The aim is to find the share of In replaced by Ga at which the density of AlIn3P4 (Amm2) reaches 3.68 g/cm³, within 0.03 g/cm³. Calculations with PBEsol in VASP 6.6.1 answer this. Calculations could be carried out at 0, 33.3, 66.7 and 100 % and at no other settings.

The starting point is 0 %. It gives 4.27 g/cm³. Since the first setting lies at one end of the range, a result that is too high leaves only one side open. The search moves to 66.7 %. This run gives 3.92 g/cm³. The last step went the right way but not far enough. The next run is at 100 %, further on. It gives 3.70 g/cm³. The result is within the tolerance. No further runs are needed.

The following table repeats each run from the text above in sequence.

| share replaced (%) | density (g/cm³) |
|---|---|
| 0 | 4.27 |
| 66.7 | 3.92 |
| 100 | 3.70 |